### Exercise: tuning the minimum direct gap of Si (diamond) through the shear strain between [110] and [001]

Exercise: find the shear strain between [110] and [001] for which the minimum direct gap of Si (diamond) equals 2.80 eV to within 0.02 eV. We use mTASK, as implemented in VASP 6.6.1. The geometries used here come from an earlier relaxation with r2SCAN. Only the settings 0, +1.12, +2.25 and +3.38 % are available for the calculations.

We begin at 0 %. The result is 3.22 eV. The first setting lies at the end of the range. Its value is too high. So the search continues on the one side that is left, with +1.12 %. This gives 3.09 eV. A linear estimate from the last two runs gives about +3.6 %. The nearest setting we can use is +3.38 %. There the value is 2.80 eV. The value matches the target within the tolerance. The search is complete after three runs.